Our target is a volume per atom of 18.2 Å³, within 0.3 Å³, among 13 crystals that contain fluorine. Candidates are calculated one at a time with SevenNet-0 in SevenNet.

We start from the mean atomic mass, known in advance for all candidates:

\begin{tabular}{lr}
\hline
candidate & mean atomic mass (u) \\
\hline
InHF2 (P4/mmm) & 38.46 \\
BaZnF4 (R-3m) & 46.45 \\
Mn3ZnF8 (P-42m) & 31.85 \\
RbCdF3 (cubic perovskite) & 50.97 \\
BaZnAsF (P4/nmm) & 74.16 \\
NaPF6 (R-3) & 20.99 \\
InH2F (P4/mmm) & 33.96 \\
Li2Nb2N3F3 (C2) & 29.87 \\
Sr2Ti2Sb2OF2 (I4/mmm) & 63.17 \\
NaAsF6 (R-3) & 26.49 \\
KBe2BO3F2 (R-3c) & 17.10 \\
Cs2GaAgF6 (Fm-3m) & 55.74 \\
LiTl2FeF6 (P-3m1) & 58.55 \\
\hline
\end{tabular}

Earlier work on crystals that contain fluorine shows that their mean atomic mass and volume per atom mostly rise together: a higher mean atomic mass tends to mean a larger volume per atom. This informs our choice. For BaZnAsF, the first candidate, we obtain 22.1 Å³. The result exceeds the target, which points to a lower mean atomic mass. We therefore take RbCdF3 (50.97 u) and obtain 18.3 Å³. This is within the tolerance of the target value, so this crystal is the one we were looking for, found after two runs.